A crystal with a bulk modulus of 93.3 GPa, within 8.0 GPa, is sought among 10 crystals of space group Pm-3m. One candidate at a time is calculated with PBEsol in GPAW.

Earlier calculations provide the volume per atom for every candidate. The following table collects these values.

```
candidate  volume per atom (Å³)
Sn3PbSe4                 26.638
Fe3SnC                   10.958
Cd3PbS4                  21.029
MgCo3C                   10.456
Sc3PbC                   18.273
Y4BiAs3                  25.404
MgZn3Se4                 18.798
Ti3VN4                    9.145
Hf3InN4                  11.853
Zn3PbTe4                 25.464
```

Earlier results are available for crystals of space group Pm-3m. They show that the bulk modulus mostly falls as the volume per atom rises, so a larger volume per atom points to a lower bulk modulus. This guides the selection. The search starts with Fe3SnC, which gives 259.7 GPa. Too high a result calls for a larger volume per atom. The candidate Cd3PbS4, at 21.029 Å³, gives 75.4 GPa. A linear estimate from the last two results places the target near a volume per atom of 20.051 Å³. The closest remaining candidate is MgZn3Se4, at 18.798 Å³, which gives 77.6 GPa. Too low a result calls for a smaller volume per atom. The candidate Sc3PbC, at 18.273 Å³, gives 105.8 GPa. By the search rule and the results so far, the wanted crystal should have a volume per atom from 18.273 Å³ to 18.798 Å³. Among the untried candidates, none has a volume per atom in this range. The search therefore ends here. The closest result is 105.8 GPa, obtained for Sc3PbC.